The question is at which pressure the lattice parameter a of LaPb3 (Cu3Au type) comes to 4.9054 Å, within 0.0100 Å. It was answered by calculations with PBE using GPAW 26.7.0. Calculations can be performed only at the following settings: 0, 2, 4 and 8 GPa.

The first run, at 0 GPa, gave 4.9697 Å. Because pressure usually shortens the lattice parameters, a value that is too high indicates on which side the next setting should lie. Accordingly, 4 GPa was tried, with a result of 4.8538 Å. A straight line through the last two runs reaches the target at about 2.2 GPa. The nearest available setting, 2 GPa, gave 4.9067 Å. With this, the target was reached to within the tolerance after three runs in total.